## Tuning the volume per atom of Co9Rh2Ir (P-62m) by biaxial strain in the (0001) plane

Target: a volume per atom of 12.160 Å³ for Co9Rh2Ir (P-62m), to within 0.020 Å³. Variable: biaxial strain in the (0001) plane. Calculations: MACE-MPA-0, MACE. Calculations are available only at 0, +0.75, +1.5 and +2.25 %.

Starting at 0 %, the value obtained is 12.046 Å³. The result is too low. The next setting, +1.5 %, was taken on the side indicated by the fact that stretching a crystal usually gives it more volume. It gave 12.297 Å³.

By a linear estimate from the two latest runs, the target lies at about +0.68 %. The run is made at +0.75 %, the nearest possible setting, and gives 12.172 Å³. This is within the tolerance of the target, and the search ends.